**Searching crystals of space group P1 for a given mean nearest-neighbour distance**

I wanted one of 14 crystals of space group P1 with a mean nearest-neighbour distance of 1.741 Å, within 0.030 Å. The candidates were calculated one by one with MACE-MPA-0+D3(BJ) in MACE 0.3.16. Here are the candidates with their known mean atomic mass:

| candidate | mean atomic mass (u) |
|---|---|
| Hg2GeSnAs3P | 106.03 |
| Al5InAs3P3 | 47.28 |
| SiGe2SnO8 | 35.00 |
| Zn2Ag4Si2S5O3 | 51.67 |
| SiGe2PbN4O2 | 46.86 |
| SiGe3N4O2 | 33.40 |
| Zr3HfO8 | 48.35 |
| ZrHf3O8 | 62.89 |
| ZrHfBr2Cl6 | 64.22 |
| MgZn5Hg2Te4S4 | 86.94 |
| P8Se11S | 57.43 |
| GaInP6O18 | 25.32 |
| Al3Ga2InAs4P2 | 58.07 |
| Mg3ZnSi4As8 | 53.13 |

For crystals of space group P1, earlier results suggest that those with a higher mean atomic mass mostly have a larger mean nearest-neighbour distance too. That helps narrow down which candidate to try. ZrHf3O8 comes first, at 2.078 Å. Since the result is above the target, I picked a crystal with a lower mean atomic mass, SiGe2SnO8 with 35.00 u, and got 1.726 Å. This one meets the target of 1.741 Å, so the search ends here after two runs.